At which biaxial strain in the (001) plane does the maximum atomic spin moment of Mn3Ni2AgP3 (Amm2) reach 2.56 μB? A deviation of 0.02 μB is allowed. The runs use RPBE in VASP. The crystal structures were relaxed beforehand with PBEsol. The settings at which a calculation may be performed are restricted to -1.6, -0.8, 0, +0.8 and +1.6 %.

The search begins at 0 %. There the value is 2.42 μB.

This is too low. One run does not show which way to go. So the second run is at +0.8 %. It gives 2.49 μB.

A straight line through the last two runs reaches the target at about +1.60 %. The nearest available setting is +1.6 %. It gives 2.56 μB.

The target is met within the tolerance. That ends the search after three runs.